Goal: one of 16 crystals of space group P3m1 that contain arsenic with a band gap of 0.570 eV, within 0.070 eV. Candidates are calculated singly with GLLB-SC in GPAW. The geometries come from a prior relaxation carried out with PBEsol.

The mean atomic mass of all candidates is known beforehand. It is given in the following table.

```
candidate    mean atomic mass (u)
Mg3AsP                       35.8
Al2GaAsP2                    43.4
Al3Ga3As4P2                  54.3
Al3AsP2                      36.3
Al4Ga4AsP7                   42.4
AlGaAsP                      50.7
AlInAs2                      72.9
Al4GaInAs6                   61.8
Al2GaAs3                     58.1
Ga3AsP2                      57.7
Ga8AsN7                      45.7
Al3SbAs2                     58.8
Al2InAs3                     65.6
AlGa5As6                     68.8
SrZnCdAs2                    83.1
AlBAs2                       46.9
```

Earlier results for crystals of space group P3m1 that contain arsenic show that those with a higher mean atomic mass mostly have a smaller value of band gap. I use this to choose the next candidate. For AlInAs2, the first candidate, the band gap comes out as 1.202 eV. That is too high, so I take a crystal with a higher mean atomic mass next: SrZnCdAs2, whose mean atomic mass is 83.1 u. It gives 0.526 eV. That matches the target of 0.570 eV within the tolerance, and I stop after two runs.